Which of the crystals that contain germanium has the wanted formation energy?

In this exercise, the formation energy of 17 crystals that contain germanium is calculated one at a time with PBE+U in VASP until one comes within 0.08 eV/atom of -1.87 eV/atom. Known from earlier calculations, the volume per atom of each candidate is given in the following table.

| candidate | volume per atom (Å³) |
|---|---|
| Gd4Sc5Ag5Ge8 (Immm) | 20.96 |
| Na2Co2Ge2O7 (Ama2) | 13.90 |
| BaNi2Ge2O8 (P-3) | 16.62 |
| Y2CoGe2O8 (P1) | 12.17 |
| Sr3Ni2Ge4O14 (C2) | 13.76 |
| GdPt3Ge (P4/nmm) | 18.88 |
| GdFe2Ru2Ge2 (Pnnm) | 15.59 |
| EuFe6Ge2Sn4 (P6/mmm) | 16.65 |
| MnCr2Ge2O6 (Pnnm) | 12.85 |
| CoCuGeO4 (Imma) | 10.69 |
| Gd3Fe4Ge4 (Immm) | 17.88 |
| FeNiGeO4 (Pnma) | 11.55 |
| CrGe9O20 (C2/m) | 9.77 |
| Gd2Co2IrGe5 (Ima2) | 17.34 |
| SrCo2Ge2O8 (P1) | 15.65 |
| Eu2Hg2RhGe5 (Ibam) | 22.78 |
| Na3Eu3GeAs4 (P6_3mc) | 27.88 |

In earlier results for crystals that contain germanium, crystals with a larger volume per atom mostly show a higher formation energy. That is the rule used here to select candidates.

As a first candidate, Y2CoGe2O8 gives -2.78 eV/atom.

The result is too low, so the search moves to a larger volume per atom. For Gd2Co2IrGe5, with 17.34 Å³, the value is -0.61 eV/atom.

Drawing a straight line through the last two results gives a volume per atom of about 14.34 Å³. The closest remaining candidate is Na2Co2Ge2O7, at 13.90 Å³, which gives -1.90 eV/atom.

Here the search ends, since this is the crystal we wanted.